Which strain along [010] under uniaxial stress brings the uniaxial stress of Al2Ge4O11 (P-1) to -0.725 GPa, give or take 0.100 GPa? The calculations below, done with r2SCAN+D3(BJ) in VASP, settle it. Settings other than -1, -0.5, +0.5 and +1 % could not be run, so only those values are covered.

At -1 %, the first calculation comes out at -1.020 GPa. So far the result is too low, and more stretching needs more tensile stress. That points to +0.5 %, and running it gave 0.558 GPa. Linearly, the last two runs point to about -0.72 %. I used -0.5 %, the nearest setting, and got -0.502 GPa. No setting hits the target. The target of -0.725 GPa lies between the results for -1 % and -0.5 %, two neighbouring settings, but neither is within tolerance. The closest is -0.5 % at -0.502 GPa, and a straight line between the two results reaches the target at about -0.72 %.